Calculations with RPBE in VASP serve to establish the biaxial strain in the (010) plane at which MgSiN2 (Pna2_1) attains a minimum direct gap of 4.62 eV, within 0.02 eV. The calculations used structures previously relaxed with PBEsol. The available runs are restricted to the settings -1, 0, +1 and +2 %.

The search starts at +1 %, where the result is 4.48 eV. This is below the target, and a single run does not show in which direction to move. A second run is therefore made at −1 %. It gives 4.70 eV. A straight line through the last two runs reaches the target at about −0.3 %. The nearest available setting is 0 %, which gives 4.62 eV. The value is within the tolerance of the target, so the search stops here, after three runs in total.

The following table summarises every run in the order in which it was carried out.

| strain (%) | minimum direct gap (eV) |
|---|---|
| 1 | 4.48 |
| −1 | 4.70 |
| 0 | 4.62 |